Here we look for the biaxial strain in the (100) plane at which the minimum direct gap of Sr2TiSnO6 (I4/m) equals 3.35 eV, within 0.02 eV, based on PBEsol calculations in GPAW 26.7.0. Runs are available only at the following settings: -4.5, -3, -1.5 and 0 %.

At 0 %, the starting point, the result is 3.09 eV. A first run at the edge of the range gave too low a value. There is nothing further out to try, so the search moves inward to −1.5 %, which yields 3.22 eV. From a straight line through the two latest results, the target should be reached at roughly −3.0 %. At −3 %, the nearest setting available, the result is 3.35 eV. This is close enough to 3.35 eV, so no further runs are needed.